Which of the films with (110) faces has the electron affinity we want

Our task is to find, among 15 films with (110) faces, a crystal with an electron affinity of 4.60 eV, within 0.20 eV. Each candidate gets its own LDA calculation in CP2K. Before these calculations, we relax the crystal structures with a different method, PBE.

Earlier calculations tell us the band gap of all the candidates. Let us write them down.

```
candidate       crystal structure                    film  band gap (eV)
GaCuSe2(110)                I-42d                   8.0 Å          0.921
Y2Si2O7(110)                 C2/m                   5.4 Å          3.466
Cs2HgO2(110)               I4/mmm                   6.4 Å          1.967
Y2Sc2InN5(110)             I4/mmm                   4.8 Å          0.961
InSb(110)             zinc blende                   9.4 Å          0.649
K2MgMnF6(110)                C2/m                   9.3 Å          2.193
ZrGeTe4(110)               Cmc2_1                  11.5 Å          0.434
TiO2(110)                       –  10 Å, O at the surface          1.222
GaAs(110)             zinc blende                  18.3 Å          0.492
ScAl2GaN4(110)               P4mm                  10.7 Å          0.909
ZnO(110)              zinc blende                   8.2 Å          1.199
In2AsP(110)                     –  8 Å, As at the surface          0.960
SnSiO4(110)              I4_1/amd                   9.3 Å          1.506
CsTlICl(110)                 P4mm                   7.0 Å          3.195
Na4H3F(110)                P4/mmm                   7.2 Å          3.336
```

If we look at earlier results for films with (110) faces, a larger band gap mostly comes with a smaller electron affinity. We choose the next candidate with that in mind.

We begin with InSb(110) and get 4.09 eV.

The result is below the target, so we go for a smaller band gap. With ZrGeTe4(110), at 0.434 eV, we get 4.51 eV.

Here we find it: this is the crystal we are after.